Task: find the strain along [110] under uniaxial stress at which the density of BaBiBrO2 (I4mm) reaches 7.083 g/cm³, within 0.007 g/cm³. Each trial is a PBEsol+D3(BJ) calculation in SIESTA. The settings that can be run are -2, -1, 0, +1 and +2 %, and nothing in between.

We start at 0 % and obtain 7.153 g/cm³. So far the result is too high, and it is known that stretching a crystal usually lowers its density. The search therefore continues with +1 % and obtains 7.119 g/cm³. A straight line through the last two runs reaches the target at about +2.1 %. The nearest available setting is +2 %, which gives 7.085 g/cm³. With this, the result is within the tolerance and we stop after three runs.